At which strain along [001] under uniaxial stress does the volume per atom of HgTe (zinc blende) reach 35.042 Å³, within 0.005 Å³? We answer this with revPBE+D3(BJ) calculations in CP2K. Runs can be performed at 0, +0.8, +1.6 and +2.4 %, but not at any intermediate setting.

Starting at 0 %, we obtain 35.009 Å³.

Because stretching a crystal usually gives it more volume, a value that is too low points toward +0.8 %. That run gives 35.039 Å³.

This matches the target of 35.042 Å³ within the tolerance, so the search ends.